### Selecting from films with (110) faces that contain oxygen by ionisation energy

Among 10 films with (110) faces that contain oxygen, one with an ionisation energy of 8.23 eV, within 0.10 eV, is sought. Candidates are calculated one at a time with r2SCAN+D3(BJ)-ATM in the unnamed plane-wave code.

Known values of mean nearest-neighbour distance from earlier calculations:

```
candidate,crystal structure,film,mean nearest-neighbour distance (Å)
HfSiO4(110),I4_1/amd,9.3 Å,1.7099
Bi2SeO6(110),Ccce,8.0 Å,1.8847
ThSiO4(110),I4_1/amd,7.6 Å,1.7530
Ca2Ge3O8(110),C2/m,10.3 Å,1.8760
GeO2(110),rutile,15.7 Å,1.8486
SnO2(110),Pbcn,7.3 Å,1.9973
ZrO2(110),P2_1/c,10.9 Å,2.0421
MoO2(110),fluorite,8.7 Å,2.0619
IrO2(110),Pa-3,3.4 Å,1.8926
BSbO4(110),I4_1/amd,4.4 Å,1.5992
```

Earlier results for films with (110) faces that contain oxygen show that those with a larger mean nearest-neighbour distance mostly have lower values of ionisation energy. This guides the choice. First comes SnO2(110), which gives 7.59 eV. Too low. Moving to a smaller mean nearest-neighbour distance, the next candidate is Bi2SeO6(110) (1.8847 Å), which yields 6.85 eV. The result for Bi2SeO6(110) moved away from the target, against the rule of thumb, so the mean nearest-neighbour distance is not all that counts. The search goes on. To bring the value up, a smaller mean nearest-neighbour distance was needed. ThSiO4(110), at 1.7530 Å, was calculated and returned 7.23 eV. That is too low, so a crystal with a smaller mean nearest-neighbour distance comes next: BSbO4(110), with 1.5992 Å. It gives 8.40 eV. This is above the target. A candidate with a larger mean nearest-neighbour distance should help, and HfSiO4(110) has one, at 1.7099 Å. Its result is 8.22 eV. This is the crystal that was looked for, and the search ends.